Which of these 13 crystals of three elements has a bulk modulus of 46.5 GPa, give or take 3.0 GPa? We go through them one by one, computing the bulk modulus with r2SCAN in VASP.

Earlier calculations provide the volume per atom for all of the candidates, collected in this table:

| candidate | volume per atom (Å³) |
|---|---|
| CdSn3S4 (Pm-3m) | 23.3 |
| BaSrPb4 (P2_1/m) | 36.5 |
| Cd2TeS (P3m1) | 30.2 |
| In2BiSb (P-4m2) | 36.9 |
| Si6Ge5C (P31m) | 19.0 |
| AlGa4As5 (I-4) | 22.8 |
| HfCr3N4 (Pm-3m) | 9.9 |
| CsMnF3 (cubic perovskite) | 16.2 |
| MgCdAg2 (Heusler) | 18.3 |
| AlGaBi2 (P3m1) | 32.4 |
| In4As3P (Pmm2) | 27.8 |
| Bi2TeO2 (I4/mmm) | 20.4 |
| Pd3PtS4 (Fmmm) | 18.8 |

Earlier results for crystals of three elements show that a larger volume per atom mostly goes with a lower bulk modulus, and we use that to pick the next candidate. The first candidate is In4As3P, with a bulk modulus of 60.7 GPa. The value lies above the target. A crystal with a larger volume per atom should help, so AlGaBi2 (32.4 Å³) is next, giving 43.7 GPa. This is the one we wanted, and the search ends after two runs.